Choosing from films with (110) faces by ionisation energy

Among 11 films with (110) faces, the aim is one with an ionisation energy of 6.00 eV, within 0.10 eV. Candidates are calculated one after another with AM05 in SIESTA 5.4.2. Previous calculations provide the band gap for all candidates, as follows:

```json
[
  {"candidate": "Ba2PtH6(110)", "crystal structure": "Cmce", "film": "8.2 Å", "band gap (eV)": 2.2},
  {"candidate": "CsI(110)", "crystal structure": "–", "film": "11 Å, Cs at the surface", "band gap (eV)": 3.9},
  {"candidate": "CsTlI2(110)", "crystal structure": "–", "film": "11 Å, Tl at the surface", "band gap (eV)": 2.8},
  {"candidate": "MgF2(110)", "crystal structure": "rutile", "film": "13.1 Å", "band gap (eV)": 5.8},
  {"candidate": "CsRbI2(110)", "crystal structure": "–", "film": "11 Å, Rb at the surface", "band gap (eV)": 3.7},
  {"candidate": "RbNaHI(110)", "crystal structure": "P4mm", "film": "12.3 Å", "band gap (eV)": 3.4},
  {"candidate": "BaO(110)", "crystal structure": "rock salt", "film": "5.9 Å", "band gap (eV)": 1.0},
  {"candidate": "ZrNF(110)", "crystal structure": "half-Heusler", "film": "9.1 Å", "band gap (eV)": 2.8},
  {"candidate": "GaAs(110)", "crystal structure": "zinc blende", "film": "16.0 Å", "band gap (eV)": 0.9},
  {"candidate": "ZnSnSb2(110)", "crystal structure": "I-42d", "film": "8.8 Å", "band gap (eV)": 0.2},
  {"candidate": "NaBr(110)", "crystal structure": "rock salt", "film": "4.2 Å", "band gap (eV)": 4.4}
]
```

For films with (110) faces, earlier results show a higher ionisation energy mostly in those with a larger band gap. The search follows this.

GaAs(110) comes first. The calculation gives 4.78 eV.

Since the value is too low, the next choice is Ba2PtH6(110), whose band gap is larger at 2.2 eV. The result is 3.49 eV.

Against the rule of thumb, Ba2PtH6(110) moved the value away from the target. The band gap evidently does not decide alone. I continued from there. Since the value is too low, the next choice is NaBr(110), whose band gap is larger at 4.4 eV. The result is 6.01 eV.

This is the crystal I was looking for, so the search ends here.